A screen of crystals of space group I4/m for a target formation energy

Candidates are calculated one after another until one has a formation energy of −2.38 eV/atom, within 0.10 eV/atom. The pool holds 12 crystals of space group I4/m. The method is PBE+U in VASP.

The table gives the known mean atomic mass for every candidate.

| candidate | mean atomic mass (u) |
|---|---|
| Sr2NiTeO6 | 45.8 |
| GdTl9S6 | 136.8 |
| EuCu8Si4 | 59.4 |
| EuPd4Si4 | 76.7 |
| Sr2NiOsO6 | 52.0 |
| MnRuPb2O6 | 66.6 |
| TlFe3O4 | 54.5 |
| SrV2CuF11 | 30.8 |
| BaTi2FeF11 | 33.2 |
| GdIn8TlSe6 | 109.6 |
| Sr8CaEuSi6 | 66.3 |
| Sr2MnOsO6 | 51.6 |

Earlier results for crystals of space group I4/m show a trend. Those with a higher mean atomic mass mostly have a higher formation energy. This guides the choice of candidate. The search starts with GdTl9S6. The result is −0.76 eV/atom. This is above the target. The next candidate should have a lower mean atomic mass. The choice is EuPd4Si4 (76.7 u), which gives −0.54 eV/atom. The result for EuPd4Si4 moved away from the target. This runs against the rule of thumb. So the mean atomic mass is not all that counts. The search goes on. Since the result exceeds the target, the next candidate has a lower mean atomic mass. We take BaTi2FeF11 (33.2 u) and find −3.51 eV/atom. The last two results, joined by a straight line, suggest a mean atomic mass of about 49.8 u. Among those left, Sr2MnOsO6 (51.6 u) is closest, and it gives −2.42 eV/atom. The crystal matches the target within the tolerance. No further candidates are needed.